**Finding the share of As replaced by P that gives AlGa4SbAs4 (Cm) a target mean nearest-neighbour distance**

For AlGa4SbAs4 (Cm), we look for the share of As replaced by P that gives a mean nearest-neighbour distance of 2.44 Å within 0.01 Å, using PBEsol calculations in the unnamed plane-wave code. Runs are possible only at 0, 25, 50, 75 and 100 %, and the search therefore stays within this set.

The first run, at 0 %, gives 2.47 Å.

An extreme setting opens the search, and its result exceeds the target. The remaining candidates therefore all lie on one side. The protocol now runs 50 % and records 2.41 Å.

A straight line through the last two runs reaches the target at about 25 %. The nearest available setting is 25 %, and it gives 2.44 Å.

The result meets the target of 2.44 Å within the tolerance, so the search stops here.